### CsCl (CsCl type): which biaxial strain in the (001) plane gave the minimum direct gap we were after

The question was at which biaxial strain in the (001) plane the minimum direct gap of CsCl (CsCl type) would reach 4.622 eV, within 0.006 eV, and we answered it with PBEsol+SOC calculations in Elk. All the crystal structures had been relaxed beforehand with PBE, and those were the structures the calculations used. Only the settings 0, +0.5, +1 and +1.5 % are admissible for the calculations.

We started at 0 % and got 4.746 eV. That first run, at the outermost setting, gave a value that was too high. Nothing lay past it, so we went the other way to +1 %, and the result was 4.666 eV. A straight line through the last two runs reached the target at about +1.55 %. The nearest setting available was +1.5 %, and it gave 4.623 eV. That landed within the tolerance, which ended the search.